# Which of the crystals of space group Pm-3n has the wanted volume per atom?

Here it is shown how one of 14 crystals of space group Pm-3n can be found with a volume per atom within 0.200 Å³ of 16.085 Å³. Each calculation is made with LDA in GPAW and covers a single candidate.

The following table lists the mean atomic mass of each candidate, which is already known.

```
candidate  mean atomic mass (u)
AgMo3                        99
V3Si                         45
Nb3In                        98
Cr3Si                        46
Zr3Hg                       119
Nb3Cd                        98
Ta3Au                       185
V3Ga                         56
PtMo3                       121
Mo3Ge                        90
Nb3Ge                        88
Nb3Hg                       120
AlMo3                        79
V3As                         57
```

Among crystals of space group Pm-3n, a higher mean atomic mass has mostly been found together with a larger volume per atom in earlier results. The search is guided by this rule.

A value of 17.683 Å³ is obtained for Nb3In, the first candidate. A lower mean atomic mass should bring the value down, so AlMo3 is chosen, with 79 u. Its result is 14.560 Å³. From the last two results, a straight line suggests a mean atomic mass of about 88 u. The candidate closest to this is Nb3Ge, with 88 u, and a value of 16.200 Å³ is found. This result lies within the tolerance, and the search among the crystals is stopped here after three runs.